Solving for the share of Ni replaced by Pt at which NiSe2 (CdI2 type) reaches a target density

At which share of Ni replaced by Pt does the density of NiSe2 (CdI2 type) come to 9.3 g/cm³, within 0.1 g/cm³? We answer this with r2SCAN+D3(BJ) calculations in the unnamed code. The available settings are 0, 33.3, 66.7 and 100 %. No others can be used.

A run at 33.3 % comes first. It returns 7.7 g/cm³. The result falls short of the target. We need a second point to see the trend. At 100 %, the value is 9.3 g/cm³. This is within the tolerance. The search ends.